Search among crystals of space group P3m1 for a target mean nearest-neighbour distance

This section searches 14 crystals of space group P3m1 for a mean nearest-neighbour distance of 2.5427 Å, within 0.0200 Å. Each candidate is calculated in turn with MACE-MPA-0+D3(BJ) in MACE 0.3.16.

Each candidate appears below with its known mean atomic mass.

\begin{tabular}{lr}
\hline
candidate & mean atomic mass (u) \\
\hline
Al3Sb2As & 67 \\
AlIn3N4 & 53 \\
Ga3InTe4 & 104 \\
CuSbPCl & 63 \\
Cd7HgTe2S6 & 90 \\
Mg2Cd4SeS5 & 61 \\
Ga2BiN3 & 65 \\
Ga3InSe2S2 & 68 \\
AlBP2 & 25 \\
Mg2Zn4Te3Se3 & 77 \\
Zn3Hg3Te5Se & 126 \\
La2YScO6 & 51 \\
Sn3Se4S2 & 82 \\
MgHgO2 & 64 \\
\hline
\end{tabular}

Within crystals of space group P3m1, the mean nearest-neighbour distance is mostly larger where the mean atomic mass is higher. This rule from earlier results directs the search.

Candidate 1 is Ga3InTe4, with a mean nearest-neighbour distance of 2.6124 Å. The target is lower than this. A lower mean atomic mass is needed. Cd7HgTe2S6, with 90 u, yields 2.5790 Å. By a straight line through the last two points, the target lies near a mean atomic mass of 75 u. Of the candidates left, Mg2Zn4Te3Se3 is closest, with 77 u. It yields 2.5398 Å. The tolerance is met. The search ends after three runs.